Strain along [0001] under uniaxial stress and the volume per atom of MgGeN2 (P3m1)

The target is a volume per atom of 12.750 Å³ for MgGeN2 (P3m1), within 0.010 Å³. To find the strain along [0001] under uniaxial stress that gives it, runs with PW91 in SIESTA were made. Only the following settings are available for the runs: -1.6, -0.8, 0, +0.8 and +1.6 %.

At 0 %, the first run gives 12.604 Å³.

Because stretching a crystal usually gives it more volume, a value that is too low calls for a move toward +0.8 %. The run there gives 12.673 Å³.

According to a straight line through the last two runs, about +1.69 % should meet the target. The run at +1.6 %, the closest setting, gives 12.743 Å³.

With this, the search is complete after three runs.